I want the biaxial strain in the (100) plane at which AgSbCl4 (C2/m) has a density of 3.722 g/cm³, to within 0.005 g/cm³. To find it, I run vdW-DF-cx calculations in SIESTA 5.4.2. The settings available to me are 0, +1, +2 and +3 %, and nothing in between.

At 0 % I obtain 3.812 g/cm³. +1 % is the next setting I try, because the value is too high and stretching a crystal usually lowers its density. It yields 3.780 g/cm³. The straight line through the last two runs crosses the target at about +2.8 %. I therefore calculate at +3 %, the nearest setting, which yields 3.719 g/cm³. That is close enough to the target of 3.722 g/cm³, and I stop.

The following table gathers the runs in sequence, from the first to the last.

| strain (%) | density (g/cm³) |
|---|---|
| 0 | 3.812 |
| 1 | 3.780 |
| 3 | 3.719 |